Using LDA in VASP, we searched for the biaxial strain in the (0001) plane at which the density of states near the Fermi level of ZrNbN2 (P-6m2) came to 0.472 states/eV per atom, within 0.009 states/eV per atom. For this question, the available settings were -3, -1.5, 0, +1.5 and +3 %, and each run used one of these values.

The first run, at −3 %, gave 0.299 states/eV per atom. The value from the first run was too low, and that run had been made at one end of the range of settings. This left only settings on one side, and of these 0 % was run next, giving 0.370 states/eV per atom.

The last two runs, joined by a straight line, pointed to about +4.3 %. Since the nearest available setting was +3 %, the run was made there. It gave 0.476 states/eV per atom. This met the target of 0.472 states/eV per atom within the tolerance, so the search was complete.